Which of 13 crystals of space group Cm has a minimum direct gap of 1.035 eV, to within 0.040 eV? We calculate the minimum direct gap for one candidate at a time, using PBEsol+D3(BJ) in GPAW 26.7.0. Before these calculations, the crystal structures were relaxed with a different method, r2SCAN. The table below lists the mean atomic mass of each candidate, which is already known.

| candidate | mean atomic mass (u) |
|---|---|
| Al6Sb5As | 70.5 |
| Al3GaIn2As3P3 | 58.2 |
| Al2Ga2InP5 | 46.3 |
| Al3SbAs2 | 58.8 |
| Ga6As5P | 68.7 |
| AlGa2As2P | 57.9 |
| Zn2CdTe2Se | 96.2 |
| ZnCdTe2 | 108.2 |
| Cu2HgSiTeSeS2 | 78.3 |
| Mg2Zn4Te3S3 | 65.8 |
| Al6AsP5 | 32.6 |
| BaSrHN | 60.0 |
| Cd2Bi2S4IBr | 97.8 |

We can use earlier results for crystals of space group Cm here: those with a higher mean atomic mass mostly have a smaller minimum direct gap, so this guides the choice.

We start with Al2Ga2InP5, whose minimum direct gap comes out as 1.748 eV. That is too high, so we pick a crystal with a higher mean atomic mass: Cu2HgSiTeSeS2, whose mean atomic mass is 78.3 u. It gives 0.366 eV. A straight line through the last two results puts the target at a mean atomic mass of about 62.8 u. Of the crystals left, BaSrHN comes nearest, with 60.0 u, and it gives 1.843 eV. The last two results define a straight line that reaches the target at a mean atomic mass of about 70.0 u. Al6Sb5As, with 70.5 u, is the closest of the remaining crystals, and it gives 1.010 eV. The result is near enough to 1.035 eV, and this crystal is the one we wanted.